# Screening crystals that contain aluminium for a target effective electron mass

Task: among 10 crystals that contain aluminium, locate one whose effective electron mass lies within 0.010 mₑ of 0.306 mₑ. Each candidate gets its own PBE calculation in GPAW. Below, the table gives each candidate with its minimum direct gap from earlier calculations.

```
candidate           minimum direct gap (eV)
BaZrAl2O6 (P4/mmm)                      2.1
AlF3 (R-3c)                             7.4
LaAl2BiO6 (P-3m1)                       2.5
Al2GaSb3 (I-4m2)                        0.6
Al4C3 (R-3m)                            2.0
YAlO3 (P3m1)                            2.9
Al2InP3 (P3m1)                          1.8
CaHfAl2O6 (Imm2)                        4.2
Al4As3P (Amm2)                          1.5
LiMgAlF6 (P312)                         7.5
```

Earlier results for crystals that contain aluminium show that those with a larger minimum direct gap mostly have a larger effective electron mass. This guides the choice of candidates. Al2GaSb3 goes first, with an effective electron mass of 0.052 mₑ. We need a higher value and turn to YAlO3, with a larger minimum direct gap of 2.9 eV. It returns 0.394 mₑ. Linear estimate: a minimum direct gap of about 2.3 eV. Nearest remaining candidate: BaZrAl2O6 (2.1 eV). Result: 0.625 mₑ. The result for BaZrAl2O6 moves away from the target, against the rule of thumb. So the minimum direct gap is not all that counts, and we continue. We need a lower value and turn to Al4As3P, with a smaller minimum direct gap of 1.5 eV. It returns 0.310 mₑ. This crystal is the one the search looks for, so it stops here.